We look for the strain along [001] under uniaxial stress at which TaPt4MoSi6 (Pm) has a transverse strain of 0.42 %. A difference of 0.06 % is allowed. The runs use MACE-MPA-0 in MACE. The choice is limited to -1.6, -0.8, +0.8 and +1.6 %. A run at a setting in between is not possible.

At +1.6 %, the first run gives -0.52 %. With the value too low, and knowing that a crystal that is stretched in one direction usually shrinks across it, we choose +0.8 %. This run gives -0.26 %.

The linear estimate from the last two runs is about -1.29 %. The closest setting we can use is -1.6 %. There the result is 0.55 %. The target lies between the results at -1.6 % and +0.8 %. So we try -0.8 %, which lies between them. It gives 0.27 %. No setting meets the target. The target of 0.42 % lies between the results for -1.6 % and -0.8 %, which are neighbours. Neither result is within the tolerance. The closest is -1.6 %, with 0.55 %. A straight line between the two results reaches 0.42 % at about -1.23 %.

Each run is shown below, in the order in which it was made.

| strain (%) | transverse strain (%) |
|---|---|
| 1.6 | -0.52 |
| 0.8 | -0.26 |
| -1.6 | 0.55 |
| -0.8 | 0.27 |